# Finding the strain along [001] under uniaxial stress at which Si3GeSn2N8 (Pm) reaches a wanted volume per atom

Problem: at which strain along [001] under uniaxial stress does the volume per atom of Si3GeSn2N8 (Pm) reach 12.75 Å³, within 0.01 Å³? I answer this with PBE calculations in GPAW 26.7.0. Only the following settings can be computed: -3.6, -2.4, -1.2 and 0 %.

Starting at 0 %, I get 12.95 Å³. The result is too high. I know that stretching a crystal usually gives it more volume, so the next setting is −2.4 %. It gives 12.81 Å³. A linear estimate from the last two runs puts the target at about −3.4 %. I use the nearest setting, −3.6 %, and obtain 12.74 Å³. I am now within the tolerance of the target and stop after three runs.